Searching crystals of space group Pm for a target density

Which of 8 crystals of space group Pm has a density of 10.15 g/cm³, within 0.30 g/cm³? We calculate the density one candidate at a time with PBEsol in GPAW. For every candidate, the mean atomic mass is already known and listed here.

```
candidate     mean atomic mass (u)
HfSi5Ge3C3                   47.74
Mg4CdHgAs4                   70.99
PtIr3Ge4                    132.78
Al2Ni2Cu3Pt3                 94.72
CdSnH2O4                     37.14
Co2Pt2Si3Ge                  83.11
Si5GeSnC5                    32.65
Ge2TeSe                      87.96
```

In earlier results for crystals of space group Pm, mean atomic mass and density mostly rise together: a higher mean atomic mass tends to mean a higher density.

First up is HfSi5Ge3C3. Its density is 5.20 g/cm³. That is too low, so the next candidate should have a higher mean atomic mass: Al2Ni2Cu3Pt3, with 94.72 u. It gives 12.07 g/cm³. A straight line through the last two results puts the target at a mean atomic mass of about 81.59 u. Of the crystals left, Co2Pt2Si3Ge comes nearest, at 83.11 u, and gives 10.24 g/cm³. This crystal is the one we were looking for, and the search stops here.